## Solving for the share of Pt replaced by Sn at which Pt2Se3S (single layer) reaches a target mean nearest-neighbour distance

At which share of Pt replaced by Sn does the mean nearest-neighbour distance of Pt2Se3S (single layer) come to 2.54 Å, within 0.01 Å? We answer this with LDA calculations in SIESTA. The search is limited to the settings 0, 25, 50, 75 and 100 %.

The first run is at 100 %. It gives 2.65 Å. An extreme setting was tried first. The value there is too high. Only one direction is left open. Setting 75 % is run next. It yields 2.54 Å. This is within the tolerance. The search ends.